The minimum direct gap of crystals of space group Cm and a search for a target value

The task is to find, among 12 crystals of space group Cm, a crystal whose minimum direct gap is 1.541 eV to within 0.050 eV. I run PBEsol+D3 calculations in SIESTA for one candidate after another. From earlier calculations I already know the formation energy of each candidate:

| candidate | formation energy (eV/atom) |
|---|---|
| Mg3Zn2CdO6 | -2.048 |
| AlIn4SbP4 | -0.206 |
| Al2PN | -0.837 |
| Ga6SbAs2P3 | -0.301 |
| AlIn4AsP4 | -0.263 |
| Al6PN5 | -1.372 |
| Mg3Cd4Te6Se | -0.498 |
| Al6SbAs2P3 | -0.427 |
| MgZnO2 | -2.157 |
| AlGa4As4P | -0.362 |
| In3Se2S | -0.562 |
| Ga4InAs4P | -0.305 |

Among crystals of space group Cm, a higher formation energy mostly goes with a smaller minimum direct gap, as earlier results show. This tells me which candidate to try.

I start with Al6SbAs2P3, whose minimum direct gap comes out as 0.746 eV.

Since the value is too low, I choose a crystal with a lower formation energy, namely Al6PN5 at -1.372 eV/atom. Its result is 0.666 eV.

For Al6PN5 the result went against the rule of thumb and away from the target. This tells me that more than the formation energy matters, and I go on with the search. To bring the value up, I go to a crystal with a lower formation energy: MgZnO2 (-2.157 eV/atom). It gives 1.895 eV.

A linear estimate based on the last two results points to a formation energy of about -1.931 eV/atom. With -2.048 eV/atom, Mg3Zn2CdO6 is the closest candidate left. It gives 1.536 eV.

This crystal meets the requirement, so no further candidates need to be checked.